PET-OMat-S calculations in UPET are used to find at which share of Nb replaced by W the density of NbC (rock salt) equals 7.621 g/cm³, within 0.400 g/cm³. The accessible settings are limited to 0, 37.5, 50, 87.5 and 100 %, and no intermediate values can be run.

At 87.5 %, the first run gives 14.445 g/cm³.

A second run at 100 % is needed, as the value is too high and one point does not show the direction. It gives 15.453 g/cm³.

A straight line through the last two runs reaches the target at about 3 %. The nearest available setting is 0 %, which gives 7.625 g/cm³.

That result lies within the tolerance, so the search stops here after three runs.